The biaxial strain in the (001) plane is sought at which the mean nearest-neighbour distance of Ti2W2Te6SeS (Pm) comes to 2.648 Å, within 0.001 Å. The mean nearest-neighbour distance is calculated with optB88-vdW in CP2K 2026.2. Given: calculations can be carried out at -0.75, 0, +0.75 and +1.5 % and at no intermediate or further setting.

First run, at -0.75 %: 2.635 Å. Result so far: too low. Known relation: stretching a crystal usually moves its atoms apart. Next setting accordingly: 0 %. Value: 2.642 Å.

The last two runs, joined by a straight line, put the target near +0.64 %. Run at +0.75 %, the closest available: 2.648 Å. The result lies within the tolerance around the target 2.648 Å. The search stops after three runs.